**Finding the right thickness of a film with (110) faces for a target band gap of Mg3ZnO4 (P4/mmm)**

For Mg3ZnO4 (P4/mmm), which thickness of a film with (110) faces brings the band gap to 4.054 eV, give or take 0.010 eV? We find out by running HSEsol in the unnamed code. The crystal structures had been relaxed beforehand, using PBEsol. In this set of calculations, runs are possible at 4.2, 6.3, 8.5 and 10.6 Å and nowhere in between.

We start at 6.3 Å and get 3.895 eV. Too low so far. A second run at 10.6 Å, to learn the direction, gives 4.053 eV. This is within the tolerance, and no further runs are needed.